Setting the density of SrMg2CO (P3m1) by adjusting the biaxial strain in the (10-10) plane

Problem: find the biaxial strain in the (10-10) plane for which the density of SrMg2CO (P3m1) is 3.56 g/cm³, within 0.01 g/cm³. Method: calculations with PBEsol, carried out in VASP. Runs are possible at -2.4, -1.6, -0.8 and 0 % and at no other setting.

Starting at 0 %, we obtain 3.52 g/cm³. It is known that stretching a crystal usually lowers its density. Since the value so far is too low, this points the search toward −1.6 %, and that setting gives 3.60 g/cm³. A straight line through the last two runs reaches the target at about −0.80 %. The nearest available setting is −0.8 %, which gives 3.56 g/cm³. No more runs are needed, since this result is within the tolerance of the target.